The aim is the biaxial strain in the (0001) plane at which LaLuO3 (P3m1) has a density of 8.25 g/cm³, to within 0.01 g/cm³. Calculations use PBE in VASP. The choice is limited to -1.2, 0, +1.2 and +2.4 %, since calculations are possible at these settings and at no others.

A first run at 0 % yields 8.17 g/cm³. It is known that stretching a crystal usually lowers its density. Because the current value is too low, the next run used -1.2 % and obtained 8.26 g/cm³.

Since the result is within the tolerance, the search ends. An exact 8.25 g/cm³ would lie at roughly -1.07 %, interpolating between the runs.